Finding the pressure at which HfSiO4 (P-42_1m) reaches a target effective electron mass

The effective electron mass of HfSiO4 (P-42_1m) is to reach 2.294 mₑ, within 0.010 mₑ, by a suitable choice of pressure. Calculations with GLLB-SC in GPAW find it. All crystal structures had first been relaxed with r2SCAN. The available settings are limited to 0, 2.5, 5 and 10 GPa.

The first run, at 2.5 GPa, gives 2.359 mₑ. One run above the target fixes no direction, so a second is made at 5 GPa, giving 2.289 mₑ. Close enough to 2.294 mₑ, within the tolerance. Done.